**Shear strain between [1-100] and [11-20] needed for a given mean nearest-neighbour distance in WC (WC type)**

This search varies the shear strain between [1-100] and [11-20] for WC (WC type). The target is a mean nearest-neighbour distance of 2.1819 Å, give or take 0.0006 Å. The calculations use SCAN in VASP. The runs are limited to 0, +1.2, +2.4 and +3.6 %.

A run at +3.6 % comes first. It gives 2.1784 Å. The first run sat at the edge of the available settings. Its value came out too low. All remaining candidates lie on one side, and +2.4 % is next. It yields 2.1820 Å. The result lies within the tolerance. No further runs are needed. Between the runs, the interpolated setting for exactly 2.1819 Å is about +2.43 %.